The goal is to find, among 11 crystals of space group P6/mmm, a crystal with an elastic constant C33 of 422.16 GPa. A deviation of 10.00 GPa is accepted. The elastic constant C33 of each candidate is computed separately with MACE-MPA-0 in MACE. The table below gives the formation energy of each candidate, taken from earlier calculations.

```
candidate  formation energy (eV/atom)
MgCo6Sn6                        −0.05
BaLi9Co2                         0.25
MnCoSn2                         −0.08
GaRu3Ge2                        −0.07
YSc3B8                          −0.76
HfB2                            −1.03
CeYIr6B4                        −0.68
ThNi2                           −0.43
LaAl3Ag2                        −0.38
TlSb2                            0.06
GaIr3Ge2                        −0.20
```

Earlier results for crystals of space group P6/mmm show that those with a higher formation energy mostly have a lower elastic constant C33. This trend guides the choice of candidates.

First, ThNi2 is calculated. The result is 132.48 GPa. The target is higher than this result. A candidate with a lower formation energy is therefore chosen. HfB2, at −1.03 eV/atom, gives 421.18 GPa. The tolerance is met by this crystal. The search took two runs in total.